## Which pressure puts the birefringence of ZrO2 (P4_2/nmc) where we want it

The question is at which pressure the birefringence of ZrO2 (P4_2/nmc) reaches -0.1514, within 0.0020. I answered it with PBE calculations in Quantum ESPRESSO. The choice is limited to 0, 2, 4 and 6 GPa, so any answer has to be one of those.

Starting at 6 GPa, the run gives -0.1289. Too high on the first try, and that try was already at one end of the range. So the remaining candidates all lie on one side, and the next run uses 2 GPa, giving -0.1467.

Moving on in the same direction, to 0 GPa, gives -0.1578. Neither 0 GPa nor 2 GPa is within the tolerance, although the target of -0.1514 sits between their results and no setting lies between them. The closest result belongs to 2 GPa: -0.1467. A linear estimate places the target at about 1.2 GPa.